# A target minimum optical phonon frequency among crystals of space group R3m that contain phosphorus

Among 11 crystals of space group R3m that contain phosphorus, the search looks for one with a minimum optical phonon frequency of 49.9 cm⁻¹, within 2.0 cm⁻¹. Each candidate is calculated separately with PET-OMAD-S in UPET. Values of the mean nearest-neighbour distance, known from earlier calculations, are available for every candidate:

```
candidate    mean nearest-neighbour distance (Å)
Ga4SbP3                                    2.381
Al3In2As2P3                                2.412
Al2Ga5As4P3                                2.395
Ga7P3N4                                    2.060
TiCdP2                                     2.377
Ga5Sb2As2P                                 2.461
CdSnP2                                     2.498
In5SbAsP3                                  2.586
GaBSbP                                     2.131
GaIn3As3P                                  2.547
AlGa3P3N                                   2.132
```

In crystals of space group R3m that contain phosphorus, the minimum optical phonon frequency is mostly lower when the mean nearest-neighbour distance is larger, as earlier results show. The search uses this trend to pick candidates.

First calculated is GaBSbP. Its minimum optical phonon frequency comes out as 82.0 cm⁻¹.

Too high. The next candidate, TiCdP2, has a larger mean nearest-neighbour distance of 2.377 Å and gives 68.1 cm⁻¹.

Since the value is above the target, a crystal with a larger mean nearest-neighbour distance is chosen next. This is CdSnP2, at 2.498 Å, and it gives 48.9 cm⁻¹.

With this value inside the tolerance, the crystal is the one sought, and the workflow finishes after three runs.